**A step-by-step screen of crystals that contain zinc for a wanted minimum direct gap**

Our question is which of 10 crystals that contain zinc has a minimum direct gap of 5.213 eV, allowing a tolerance of 0.200 eV. We calculate the minimum direct gap with r2SCAN in the unnamed plane-wave code, one candidate after another.

The table below lists the formation energy of all candidates, taken from calculations done earlier.

| candidate | structure | formation energy (eV/atom) |
|---|---|---|
| ScZnAsSe | R3m | -0.96 |
| MgHf2ZnO6 | R3 | -3.12 |
| Mg3ZnO4 | R-3m | -2.61 |
| Zn3Cd3Se2S4 | P3m1 | -0.85 |
| Mg5ZnO6 | Amm2 | -2.69 |
| ZnSnSbAs | R3m | -0.15 |
| HgZnTe2 | P3m1 | -0.35 |
| ZnAlGaO4 | Imma | -2.45 |
| MgZn3S4 | R-3m | -0.93 |
| Zn2Cd3Te3S2 | R3m | -0.61 |

A helpful pattern comes from earlier results for crystals that contain zinc: when the formation energy is higher, the minimum direct gap is mostly smaller. We use this to decide where to look.

A first calculation for ScZnAsSe gives 2.136 eV.

This is too low, so we next try a crystal with a lower formation energy: Mg3ZnO4, whose formation energy is -2.61 eV/atom. It gives 4.140 eV.

To bring the value up toward the target, we pick a crystal with a lower formation energy, namely MgHf2ZnO6 with -3.12 eV/atom. It yields 5.237 eV.

This crystal therefore meets the target of 5.213 eV within the tolerance, and the search stops after three runs.